We want to find the pressure at which ZrNbCN (R3m) has a density of 7.67 g/cm³, within 0.01 g/cm³. To find it, we use calculations with PBE, carried out in VASP. Calculations are available only at the following settings: 0, 2.5, 5 and 10 GPa.

The first run, at 0 GPa, gives 7.41 g/cm³.

The value so far is too low. Since pressure raises the density, the next setting should lie on the side this indicates, so we try 2.5 GPa. It gives 7.48 g/cm³.

A linear estimate from the last two runs puts the target at about 9.3 GPa. The nearest setting we can use is 10 GPa, and it gives 7.67 g/cm³.

This is within the tolerance of the target, so the search ends here.